At which strain along [001] under uniaxial stress does the density of Fe2CoNi8Pt (Amm2) come to 10.19 g/cm³, within 0.01 g/cm³? I used PET-OMat-S calculations in UPET to find out. I can only run the calculation at the following settings: -3.6, -2.4, -1.2 and 0 %.

The first run, at 0 %, gives 10.14 g/cm³. The current value is too low. From physics, stretching a crystal usually lowers its density. The next setting is therefore -2.4 %, and there the value is 10.25 g/cm³. A straight line through the last two runs reaches the target at about -1.1 %. The nearest setting available is -1.2 %, which gives 10.19 g/cm³. I accepted this value, since it lies within the tolerance, and made no further runs.